Aim of this series: the pressure giving ZrHf3O8 (Pmm2) a lattice parameter b of 7.08 Å within 0.01 Å, found from runs with PBEsol in the unnamed code. Settings available for the runs: 0, 2, 4 and 6 GPa. Nothing in between could be run.

Run 1 was made at 0 GPa and gave 7.14 Å.

The value so far was too high. Since pressure usually shortens the lattice parameters, the next run used 2 GPa, on the side this pointed to, and gave 7.12 Å.

A straight line through the last two runs reached the target at about 6.0 GPa. The nearest available setting was 6 GPa, which gave 7.09 Å.

The search ended here, since the result was inside the tolerance. Total: three runs.